## Tuning the density of BC2N (Pmm2) through the strain along [010] under uniaxial stress

This page records a search for the strain along [010] under uniaxial stress that gives BC2N (Pmm2) a density of 3.388 g/cm³, within 0.006 g/cm³. All runs were made with LDA in SIESTA. Runs may be carried out at 0, +1.5, +3 and +4.5 %, and at no other settings.

At 0 %, a value of 3.512 g/cm³ is found in the first run. It is known that stretching a crystal usually lowers its density. With the current value too high, the search was therefore moved to +1.5 %, which gave 3.468 g/cm³. About +4.2 % is obtained as a linear estimate from the last two runs. +4.5 % is the nearest setting available, and 3.385 g/cm³ is found there. The target of 3.388 g/cm³ is reached within the tolerance. No further settings were tried.